**A wanted elastic constant C11 and where to find it among crystals that contain strontium**

The question is which of 8 crystals that contain strontium has an elastic constant C11 of 355.94 GPa within 5.00 GPa. To answer it, we calculate the elastic constant C11 with r2SCAN+rVV10 in the unnamed code, taking the candidates one by one. The table below gives the formation energy of every candidate, taken from earlier calculations.

```json
[
  {"candidate": "Sr4TaNbAl2O12 (I4/mmm)", "formation energy (eV/atom)": -3.3435},
  {"candidate": "SrBi2O6 (P-31m)", "formation energy (eV/atom)": -1.5479},
  {"candidate": "SrTiO3 (cubic perovskite)", "formation energy (eV/atom)": -3.5319},
  {"candidate": "SrHfAl2O6 (P4/mmm)", "formation energy (eV/atom)": -3.2774},
  {"candidate": "Sr2HfGeO6 (Fm-3m)", "formation energy (eV/atom)": -3.1572},
  {"candidate": "Sr2ZrTiO6 (P4/mmm)", "formation energy (eV/atom)": -3.5517},
  {"candidate": "Sr2HfPbO6 (Fm-3m)", "formation energy (eV/atom)": -2.7853},
  {"candidate": "SrSb2O6 (P-31m)", "formation energy (eV/atom)": -2.1361}
]
```

Within crystals that contain strontium, earlier results show that a lower elastic constant C11 is mostly found together with a higher formation energy, and we let this guide the choice.

1. The first candidate is Sr2HfPbO6, and the calculation gives an elastic constant C11 of 303.48 GPa.
2. To raise the result, a candidate with a lower formation energy is selected: Sr4TaNbAl2O12 (-3.3435 eV/atom), giving 369.08 GPa.
3. The straight line through the two most recent results reaches the target at a formation energy of about -3.2317 eV/atom. Choosing the nearest remaining crystal, SrHfAl2O6 with -3.2774 eV/atom, we find 394.94 GPa.
4. The result for SrHfAl2O6 moved away from the target, against the rule of thumb, so the formation energy is evidently not all that counts. We nevertheless continue the search. As the last result is too high, we pick Sr2HfGeO6, whose formation energy of -3.1572 eV/atom is higher, and find 352.46 GPa.

Since this is within the tolerance of the target, this crystal is the one we were looking for.